## Which of the crystals that contain carbon has the wanted Young's modulus

Goal: find, among 13 crystals that contain carbon, a crystal whose Young's modulus is 201.02 GPa within 10.00 GPa. Calculations use PET-MAD-S 1.6 in UPET 0.3.1, one candidate at a time. From earlier runs, the formation energy of each candidate is as follows.

```
candidate   structure  formation energy (eV/atom)
W2Ge3C5         I-4m2                        0.52
WMoC              R3m                       -0.07
Zr2TaSiC4        P3m1                       -0.22
Zr3Hf3C2N4       Amm2                       -1.72
TaNbCN         P4/mmm                       -0.90
GePb5C4           R3m                        1.26
LiBC5            Amm2                       -0.22
HfNbCN           P3m1                       -1.25
Ti2NbCN2         Imm2                       -1.49
Si2Ge2SnC        P3m1                        0.24
AlAgB4C4         P2/m                       -0.01
ZrSi2C3        P6_3mc                       -0.11
ZrHfC2         P4/mmm                       -1.09
```

Earlier results for crystals that contain carbon show that those with a higher formation energy mostly have a lower Young's modulus. This guides the choice among the candidates.

ZrSi2C3 is calculated first and gives 157.64 GPa. With the value too low, Zr2TaSiC4 comes next for its lower formation energy of -0.22 eV/atom, and it gives 194.66 GPa. Close enough to 201.02 GPa. This crystal is the one, found after two runs.